Pressure and the effective electron mass of SiCO4 (C222_1)

The target was an effective electron mass of 0.645 mₑ, within 0.030 mₑ, for SiCO4 (C222_1), to be reached by choosing the pressure. The calculations were done with PBE in GPAW. No runs were possible at settings other than 0, 5, 10 and 15 GPa.

At 5 GPa, the first result was 0.575 mₑ. The value was below the target. With only one run the direction was unknown, so a second run followed at 10 GPa, giving 0.645 mₑ. This met the target within the tolerance. In all, two runs were made.